The question was which of these 11 crystals of space group Cm has an effective electron mass of 0.06 mₑ, give or take 0.01 mₑ. I ran the candidates one by one with LDA in CP2K 2026.2. Here is the band gap of each candidate from earlier calculations.

| candidate | band gap (eV) |
|---|---|
| Al3GaIn2N6 | 1.792 |
| Ga2InP3 | 1.005 |
| MgZn2SnO4 | 0.906 |
| ZnCd3Te4 | 0.744 |
| Ga4Se3S | 0.904 |
| YScIn2N4 | 1.280 |
| Ga4As3P | 0.680 |
| Al2GaIn2P5 | 1.443 |
| AlGa3In2N6 | 1.198 |
| AlCuBr2Cl2 | 1.375 |
| MgZn2CdSeS3 | 1.518 |

I chose by band gap. In earlier results for crystals of space group Cm, crystals with a larger band gap mostly have a larger effective electron mass.

I started with MgZn2CdSeS3, which gave 0.15 mₑ. That is too high, so I picked a crystal with a smaller band gap: AlGa3In2N6, at 1.198 eV. It gave 0.15 mₑ. The value was too high, so the next candidate needed a smaller band gap. Ga4Se3S has 0.904 eV. Its result was 0.12 mₑ. Too high. Next was Ga4As3P, with a smaller band gap of 0.680 eV. The result was 0.06 mₑ. That matches 0.06 mₑ within the tolerance. This is the one. It took four runs.